At which biaxial strain in the (0001) plane does the elastic constant C11 of AlN (wurtzite) reach 315 GPa, within 5 GPa? We answer this with PBEsol calculations in Quantum ESPRESSO. Runs can be performed at 0, +1.5, +3 and +4.5 %, but not at any intermediate setting.

The first calculation, at 0 %, yields 380 GPa. The first run used an end setting of the range and gave a value that is too high, so only settings on one side remain. We therefore continue with +3 %, which gives 329 GPa. The last two runs suggest, on a straight line, a setting of about +3.8 %. We use +4.5 % and get 305 GPa. The search ends without a match. Results for +3 % and +4.5 %, two adjacent settings, enclose 315 GPa but both miss the tolerance. We report +4.5 %, at 305 GPa, as the closest, and estimate from a straight line that the target would be reached at about +3.9 %.